Here we have 11 films with (10-10) faces, and we want the one whose ionisation energy is 6.43 eV, give or take 0.10 eV. The ionisation energy of each candidate gets calculated with PBEsol in VASP 6.6.1, one after the other.

The table below lists the band gap of each candidate, known from earlier calculations.

```json
[
  {"candidate": "Zn2TeS(10-10)", "crystal structure": "–", "film": "7 Å, S at the surface", "band gap (eV)": 1.788},
  {"candidate": "GaInS3(10-10)", "crystal structure": "R32", "film": "7.3 Å", "band gap (eV)": 1.442},
  {"candidate": "Zn3TeS2(10-10)", "crystal structure": "–", "film": "10 Å, Te at the surface", "band gap (eV)": 0.839},
  {"candidate": "ScAl3In2N6(10-10)", "crystal structure": "P31m", "film": "9.8 Å", "band gap (eV)": 1.646},
  {"candidate": "AlN(10-10)", "crystal structure": "–", "film": "8 Å, Al at the surface", "band gap (eV)": 2.578},
  {"candidate": "Cd3Se2S(10-10)", "crystal structure": "P-3m1", "film": "6.8 Å", "band gap (eV)": 0.440},
  {"candidate": "Sc2InN3(10-10)", "crystal structure": "P-3m1", "film": "14.0 Å", "band gap (eV)": 0.329},
  {"candidate": "InN(10-10)", "crystal structure": "wurtzite", "film": "9.2 Å", "band gap (eV)": 0.340},
  {"candidate": "CaLiP(10-10)", "crystal structure": "P-62m", "film": "12.0 Å", "band gap (eV)": 0.982},
  {"candidate": "SnC(10-10)", "crystal structure": "wurtzite", "film": "9.2 Å, H-capped", "band gap (eV)": 1.886},
  {"candidate": "Ba3ICl5(10-10)", "crystal structure": "–", "film": "14 Å, I at the surface", "band gap (eV)": 3.504}
]
```

Because earlier results for films with (10-10) faces show a larger band gap mostly paired with a higher ionisation energy, the band gap guides which candidate to try.

The first candidate is Cd3Se2S(10-10), and it gives 4.31 eV. The result lies below the target. The next candidate therefore has a larger band gap, namely AlN(10-10) at 2.578 eV, and gives 5.71 eV. This undershoots. The search turns to Ba3ICl5(10-10), whose band gap is larger at 3.504 eV. The result is 6.42 eV. Here we have it: this crystal is the one we wanted.